The search seeks, among 8 crystals of two elements, one with a cohesive energy of 3.77 eV/atom to within 0.08 eV/atom, calculating each candidate in turn with r2SCAN+D4 in the unnamed code.

Known values of mean atomic mass for the candidates are as follows.

| candidate | mean atomic mass (u) |
|---|---|
| CsCl (CsCl type) | 84 |
| Na2Te (antifluorite) | 58 |
| TeO2 (P2_12_12_1) | 53 |
| SrF2 (fluorite) | 42 |
| Li2O (antifluorite) | 10 |
| CoAl (CsCl type) | 43 |
| BeF2 (P3_121) | 16 |
| SiF4 (I-43m) | 21 |

For crystals of two elements, earlier results indicate that the cohesive energy mostly falls as the mean atomic mass rises: a higher mean atomic mass usually means a lower cohesive energy. This informs the selection.

Calculation begins with CoAl, whose cohesive energy is 4.84 eV/atom.

Too high, so the search turns to a higher mean atomic mass, choosing Na2Te (58 u), which gives 2.64 eV/atom.

From the last two results, a linear estimate gives a mean atomic mass of about 50 u. The closest candidate left is TeO2 (53 u), which gives 3.80 eV/atom.

The search ends here, as this crystal fulfils the requirement.